Which biaxial strain in the (001) plane gives CsCaF3 (cubic perovskite) a density of 4.17 g/cm³, to within 0.01 g/cm³? PBEsol runs in Quantum ESPRESSO settle this. Runs are possible only at the following settings: -2, -1, 0, +1 and +2 %.

The search starts at 0 %, which gives 4.23 g/cm³. +1 % is chosen next, because the value is too high and stretching a crystal usually lowers its density. It gives 4.17 g/cm³. This lies within the tolerance of the target, so no further run is needed. Total: two runs.